Our question is which of 10 crystals that contain nitrogen has a minimum direct gap of 0.696 eV, allowing a tolerance of 0.100 eV. We calculate the minimum direct gap with r2SCAN in GPAW, one candidate after another. The structures used here were not relaxed with the same method but had been relaxed beforehand with PBE. The table below gives the mean atomic mass of each candidate, a value we already know before the search begins.

| candidate | structure | mean atomic mass (u) |
|---|---|---|
| Cs2Zn3TeN2 | P6/mmm | 77.2 |
| Sc2AlInN4 | Cm | 36.0 |
| Be2AlN2Cl | P-6m2 | 18.1 |
| Al2GaInN4 | P-42m | 36.8 |
| Ga3AlN4 | Cm | 36.5 |
| AlInBN3 | P3m1 | 32.4 |
| ScAl5N6 | R3 | 22.0 |
| ZnGeN2 | P2_1/c | 41.5 |
| AlGaBN3 | P3m1 | 24.9 |
| Al3GaB2N6 | P3m1 | 21.4 |

For crystals that contain nitrogen, earlier results suggest that a higher mean atomic mass usually goes together with a smaller minimum direct gap. This gives us a useful hint about which candidate to try next. We begin with AlInBN3, whose minimum direct gap comes out as 1.192 eV. The result is too high. Following our rule, we turn to ZnGeN2, which has a higher mean atomic mass of 41.5 u, and obtain 1.872 eV. Contrary to the rule, ZnGeN2 takes us further from the target. Clearly the mean atomic mass alone does not decide the outcome, so we carry on. Since the result is too high, the next candidate should have a higher mean atomic mass. Cs2Zn3TeN2, at 77.2 u, gives 0.700 eV. So this is the crystal we were looking for, with a result close enough to 0.696 eV. The search took three runs.